**Searching crystals that contain tin for a wanted formation energy**

Target: a formation energy of -0.49 eV/atom, within 0.06 eV/atom, among 12 crystals that contain tin. Each candidate is calculated separately with PBE+D3(BJ) in VASP. The candidates, with their mean atomic mass, which is known already:

| candidate | mean atomic mass (u) |
|---|---|
| CdSnN2 (R3m) | 65 |
| Hf2SnSe3S3 (Cm) | 90 |
| SnSb2O4 (R-3m) | 61 |
| Sn3TeSe3S2 (Cm) | 87 |
| SnTeS (P-6m2) | 93 |
| TiNbSnTe6 (Cm) | 114 |
| ZrHfSn2S8 (Pm) | 64 |
| Sn3PbO4 (I4mm) | 78 |
| TiSn4Se2S8 (P3m1) | 62 |
| TiSnPbC (Pmm2) | 96 |
| CaSnF4 (P4/nmm) | 39 |
| TiSn2S6 (C2/m) | 53 |

Guide for the choice: in earlier results for crystals that contain tin, those with a higher mean atomic mass mostly also have a higher formation energy.

First candidate: SnTeS. Its formation energy comes out at -0.10 eV/atom. Too high. Going to a lower mean atomic mass, I picked Sn3TeSe3S2 (87 u), which gives -0.36 eV/atom. The result is above the target, so the next candidate should have a lower mean atomic mass. Sn3PbO4 has 78 u and comes out at -1.32 eV/atom. Nothing found after three runs. The goal was -0.49 eV/atom, and the results point to a mean atomic mass somewhere between 78 u and 87 u. No candidate left to try sits in that range. The nearest value came from Sn3TeSe3S2, with -0.36 eV/atom.